# Which strain along [001] under uniaxial stress yields the wanted transverse strain for K2O (antifluorite)

The transverse strain of K2O (antifluorite) should come to −0.16 %, within 0.02 %. The strain along [001] under uniaxial stress that achieves this is sought with PET-MAD-S 1.6 in UPET. The available settings are -1.6, -0.8, +0.8 and +1.6 %, and nothing in between can be run.

Run one: −1.6 %, giving 0.22 %.

Because a crystal that is stretched in one direction usually shrinks across it, a value that is too high calls for a move toward +0.8 %. There the result is −0.07 %.

Drawing a straight line through the last two results puts the target at about +1.54 %. The run at +1.6 %, the nearest setting, gives −0.16 %.

Here the search ends, since the result is within the tolerance.